Task: find the share of Nb replaced by Hf at which Nb2AsP (Cm) has a lattice parameter c of 10.2640 Å ± 0.0040 Å, using PET-MAD-S 1.6 in UPET 0.3.1. Runs can be done only at 0, 5.56, 8.33 and 16.67 %.

The run at 16.67 % comes first and returns 10.3133 Å. Since the first run, at an extreme setting, came out too high, the search can only move in one direction. 8.33 % is next and yields 10.2786 Å. A straight line through the last two results points to roughly 4.8 %. We take 5.56 %, the nearest setting available, and get 10.2665 Å. The result is close enough to 10.2640 Å, and the search ends here.